### Tuning GaSe (P6_3mc) to a set volume per atom through the biaxial strain in the (0001) plane

For GaSe (P6_3mc), the biaxial strain in the (0001) plane is changed until the volume per atom comes to 24.369 Å³, within 0.060 Å³. Method: CHGNet 0.3.0+D3(BJ). Program: the chgnet package. Runs are available only at -2.4, -1.2, 0, +1.2 and +2.4 %.

The first run is at 0 %. It gives 23.834 Å³. Current value: too low. It is known that stretching a crystal usually gives it more volume. That points to +2.4 %, which gives 24.382 Å³. That is close enough to 24.369 Å³. Search done after two runs.